One candidate at a time, SevenNet-l3i5 calculations in SevenNet give the density of 11 crystals of three elements until one reaches 12.19 g/cm³, within 0.40 g/cm³.

Candidates with their known mean atomic mass:

```
candidate	mean atomic mass (u)
Pt4Si3Ge (R3m)	117
Pd3PtGe4 (Pm)	101
Al5As2P3 (R3m)	38
PdPtSi (P-62m)	110
Ba2Bi2O5 (P2_1/c)	86
Al5CoCu (Cm)	37
ZrTiS4 (P2_12_12)	45
CoMoSi4 (P4/mmm)	45
AlCoRu (half-Heusler)	62
KBiO3 (R-3c)	59
TaIrO4 (Cmmm)	73
```

Earlier results for crystals of three elements show that a higher mean atomic mass mostly goes with a higher density. This guides the choice.

A first run on ZrTiS4 returns a density of 3.53 g/cm³.

Below target, so PdPtSi is chosen for its higher mean atomic mass of 110 u. It yields 12.37 g/cm³.

This is the crystal that was looked for.